# Finding the biaxial strain in the (001) plane at which RbMg2AsSe (I-4m2) reaches a set volume per atom

Target: a volume per atom of 31.308 Å³, within 0.040 Å³, for RbMg2AsSe (I-4m2). Setting varied: biaxial strain in the (001) plane. Method: PBEsol in VASP. The accessible settings are limited to -1.5, -1, -0.5 and 0 %.

Starting at 0 %, the value is 31.790 Å³. The current value is too high, and stretching a crystal usually gives it more volume. This points to -0.5 % as the next setting. It gives 31.549 Å³. The linear estimate from the last two runs is about -1.00 %. The closest setting available is -1 %, which gives 31.309 Å³. The value falls within the tolerance, and no further runs are needed.